Let us find the share of Ge replaced by Sn at which CaGaGeH (P3m1) reaches a mean nearest-neighbour distance of 2.12 Å, to within 0.01 Å. We try settings one at a time, calculating each with UPET at the PET-OMAD-S level. Only the settings 0, 33.3, 66.7 and 100 % are open to us, so we work with these.

The first run, at 33.3 %, gives 2.10 Å. That is too low. From one run we cannot tell which way to go, so we try 66.7 % next. It gives 2.12 Å. This is within the tolerance, so the search ends here.